For ZnS (P3m1), the biaxial strain in the (0001) plane is sought at which the density comes to 4.32 g/cm³ within 0.01 g/cm³. The runs use PBEsol in VASP. Calculations are available only at the following settings: -3, -2, -1 and 0 %.

The first run, at -3 %, gives 4.38 g/cm³.

The result is too high, and because stretching a crystal usually lowers its density, the next setting is -2 %. It yields 4.32 g/cm³. The result meets the target of 4.32 g/cm³ within the tolerance, so no further run is needed. The search took two runs.